Mg2ZnO3 (Pmmm): setting the minimum direct gap by pressure

Our goal here: a minimum direct gap of 2.73 eV for Mg2ZnO3 (Pmmm), within 0.01 eV, by choosing the right pressure. All runs are done with vdW-DF-C09 in SIESTA 5.4.2. You can pick from 0, 1.5, 3, 4.5 and 6 GPa, and no other settings are possible for the runs.

The first run, at 0 GPa, gives 2.62 eV.
The first run, at the outermost setting, gave a value that is too low. With that, the search can only move in one direction. Next comes 3 GPa, with a result of 2.73 eV.
This value is close enough to the target, and we stop after two runs.